The task is to determine at which biaxial strain in the (001) plane the density of CoNi2IrSi4 (Pm) comes to 7.878 g/cm³ within 0.010 g/cm³. Each run is a PBEsol calculation in VASP 6.6.1. In this exercise the calculations can be carried out only at the settings -1.2, 0, +1.2 and +2.4 %, so the answer must be chosen from among these values.

The first run, at 0 %, gives 8.071 g/cm³. So far the value is too high. Since stretching a crystal usually lowers its density, the next setting should lie on the side that corrects this, and we therefore try +2.4 %, which gives 7.881 g/cm³. Since this is close enough to the target of 7.878 g/cm³, no further runs are needed.